**Identifying a crystal with a specified mean nearest-neighbour distance among crystals that contain tantalum**

The aim of this search is to find which of 11 crystals that contain tantalum has a mean nearest-neighbour distance of 2.233 Å, within 0.020 Å. The mean nearest-neighbour distance is calculated for one candidate at a time with r2SCAN in VASP. For all candidates the mean atomic mass is available in advance. The values are as follows.

```
candidate        structure  mean atomic mass (u)
TaAl2PO8                P2                    33
Ti2TaNbCu2Ru2         Pmmm                    87
Hf3TaSi8              C222                    78
Hf2TaWC4              C2/m                    96
HfTiTaNbN4            P2/m                    70
KTaO3                 Pnma                    54
TaGe           zinc blende                   127
Ta4WMo3N8             C2/m                    82
ScTaGe2O6            Fm-3m                    47
TiTaNb4N6             P3m1                    57
TiTaNb2Ni8             R3m                    74
```

Among crystals that contain tantalum, earlier results indicate that a higher mean atomic mass mostly goes with a larger mean nearest-neighbour distance. The selection of candidates is guided accordingly.

The search started from Ti2TaNbCu2Ru2, for which the calculated mean nearest-neighbour distance is 2.673 Å. The result lies above the target. Accordingly, ScTaGe2O6 was selected, whose mean atomic mass of 47 u is lower. Its calculation yielded 2.146 Å. Joining the last two results by a straight line gives a mean atomic mass of about 54 u for the target. Among those left, KTaO3 (54 u) is nearest, and its result was 2.067 Å. Against expectation, the value for KTaO3 lies further from the target, so the mean atomic mass cannot account for everything. The search is continued nonetheless. Because the result is too low, a candidate with a higher mean atomic mass followed, namely TiTaNb2Ni8 with 74 u. The calculated value is 2.474 Å. A straight line through the last two results places the target at a mean atomic mass of about 62 u. Of the remaining candidates, TiTaNb4N6 comes nearest, at 57 u, and it gave 2.220 Å. TiTaNb4N6, with a result of 2.220 Å, fulfils the target, and the search is complete.